This search looks for the biaxial strain in the (0001) plane that gives AlBPN (P3m1) a band gap of 1.28 eV, allowing 0.01 eV. All runs are done in SIESTA 5.4.2 with PW91. Only the settings 0, +0.8, +1.6 and +2.4 % are accessible to the calculations.

The search starts at +2.4 %, which gives 1.22 eV. The first run used the outermost setting and gave a value that is too low. Only settings on one side remain, so the next run uses +1.6 %. It gives 1.28 eV. That lies within the tolerance, so no further run is needed. Total: two runs.